This section searches 11 crystals of space group P-3m1 that contain oxygen for a refractive index of 1.90, with a tolerance of 0.02. The calculations use PBEsol in VASP and proceed candidate by candidate.

The minimum direct gap of each candidate has been calculated before. The table that follows reports these results.

```
candidate    minimum direct gap (eV)
Mg2TiO4                          4.4
Mg2SnO4                          2.0
Mg2SiO4                          4.7
La2SO2                           3.2
BaMgAg2P2O8                      2.9
Sc2GaInO6                        2.1
Ba3SrTa2O9                       3.5
CsAu3O2                          1.8
K2Al2Sb2O7                       3.5
Na2AlGaO4                        1.5
Mg2GeO4                          3.4
```

Among crystals of space group P-3m1 that contain oxygen, a larger minimum direct gap has in earlier results mostly gone together with a lower refractive index. The search draws on this tendency.

The first candidate is Na2AlGaO4. Its refractive index comes out as 1.95. This is too high, so a crystal with a larger minimum direct gap comes next. It is Mg2SnO4, with a minimum direct gap of 2.0 eV, and it gives 1.93. By a linear estimate from the last two results, the target corresponds to a minimum direct gap near 2.8 eV. The closest remaining candidate is BaMgAg2P2O8 (2.9 eV), which yields 1.90. The result falls within the tolerance around the target. This crystal is therefore the one looked for, found after three runs.